The aim is to find the biaxial strain in the (001) plane at which WSi2 (I4/mmm) attains a volume per atom of 13.37 Å³, to within 0.02 Å³. Calculations with SevenNet-l3i5 in SevenNet 0.13.0 provide the answer. We restrict the runs to -2.25, -1.5, -0.75 and 0 %, and no intermediate settings are computed.

At 0 %, the first calculation yields 13.70 Å³.

The value so far is too high. Since stretching a crystal usually gives it more volume, the search moves to −1.5 %, which gives 13.37 Å³. This is within the tolerance of the target value, so the search ends.